This report tracks a search among 15 crystals that contain tantalum for a formation energy of -0.2883 eV/atom within 0.0600 eV/atom, using r2SCAN in VASP, one candidate per run. Known mean atomic masses of the candidates:

| candidate | structure | mean atomic mass (u) |
|---|---|---|
| Hf2TaW2C5 | C2/m | 96.57 |
| Ta3P2C | Amm2 | 102.80 |
| TaSi2 | P6_422 | 79.04 |
| HfTa5N6 | P-6m2 | 97.27 |
| Ta2F | Fmmm | 126.97 |
| TaNbN2 | P-6m2 | 75.47 |
| TaNbSiC | R3m | 78.49 |
| TaGaO2 | R-3m | 70.67 |
| KSrTaNbO6 | F-43m | 49.66 |
| TaNb3S8 | P2/m | 59.68 |
| Ta5WN6 | Pmm2 | 97.72 |
| TaNb5N6 | P-6m2 | 60.79 |
| Ta3WN2 | Imm2 | 125.78 |
| Ta2Nb3WC3N3 | P31m | 75.21 |
| TaPt | CsCl type | 188.01 |

Among crystals that contain tantalum, a higher mean atomic mass has mostly gone with a higher formation energy in earlier results, and the choice follows this.

Run 1, TaSi2: -0.4479 eV/atom. Below target. The next candidate, Hf2TaW2C5, has a higher mean atomic mass of 96.57 u and gives -0.5824 eV/atom. The result for Hf2TaW2C5 moved away from the target, against the rule of thumb, so mean atomic mass is not all that counts. The search continues. Since the value is too low, we pick Ta3P2C, whose mean atomic mass is higher at 102.80 u. The result is -0.3066 eV/atom. With the target, -0.2883 eV/atom, met, this is the crystal sought. The search ends after three runs.